**Finding the thickness of a film with (110) faces at which Ba3ZnP2S (P4/mmm) reaches a chosen electron affinity**

The aim here is to find the thickness of a film with (110) faces at which the electron affinity of Ba3ZnP2S (P4/mmm) reaches 2.180 eV, within 0.020 eV. This is done with calculations using PBEsol in SIESTA 5.4.2. Before these calculations, the crystal structures were relaxed with PBE, which is another method. Calculations can only be carried out at the following settings: 6.6, 9.9, 13.2 and 16.5 Å.

The value at 6.6 Å, the first setting tried, is 1.912 eV. Since the first result was too low and it came from the setting at the very end of the range, the search had to move in the only direction left. This led to 13.2 Å, which gave 2.217 eV. Since the target falls between the values at 6.6 Å and 13.2 Å, a run is made at 9.9 Å, which lies in between. This gives 2.167 eV. The result is within the tolerance, so the search is complete after three runs.